Which of 10 crystals that contain gallium reaches a band gap of 1.689 eV? A deviation of up to 0.100 eV is accepted. The candidates are calculated one after the other, using rSCAN in VASP 6.6.1. The geometries come from a prior relaxation with r2SCAN.

Known mean atomic masses of the candidates:

| candidate | mean atomic mass (u) |
|---|---|
| ScAl2GaO6 (Imm2) | 26.46 |
| GaAgO2 (R-3m) | 52.40 |
| AlGaInAs3 (Pm) | 72.72 |
| Ga2GeTe4 (I-4m2) | 103.21 |
| Ga2BAs2P (Imm2) | 55.18 |
| Al3Ga2Sb5 (Imm2) | 82.92 |
| Al2GaIn5Sb2P6 (Pm) | 70.45 |
| GaAuIN (R3m) | 101.90 |
| AlGa3B2N6 (Cm) | 28.48 |
| Al2Ga4Sb3N3 (Cm) | 61.68 |

Among crystals that contain gallium, a higher mean atomic mass mostly goes with a smaller band gap. Earlier results show this. The search uses it as a guide.

ScAl2GaO6 is calculated first. It gives 3.320 eV.

Since the value is too high, Al2Ga4Sb3N3 follows. Its mean atomic mass of 61.68 u is higher. The calculation gives 0.000 eV.

The target should lie near a mean atomic mass of 43.76 u, by a straight line through the last two results. GaAgO2 has 52.40 u, the nearest value left. The calculation gives 1.069 eV.

Since the value is too low, AlGa3B2N6 follows. Its mean atomic mass of 28.48 u is lower. The calculation gives 3.231 eV.

Outcome: no crystal found. Range expected for the mean atomic mass: 28.48 u to 52.40 u. This range follows from the results so far and the search rule. No untried candidate lies within it. Closest result: 1.069 eV, obtained for GaAgO2. Runs made in total: four runs.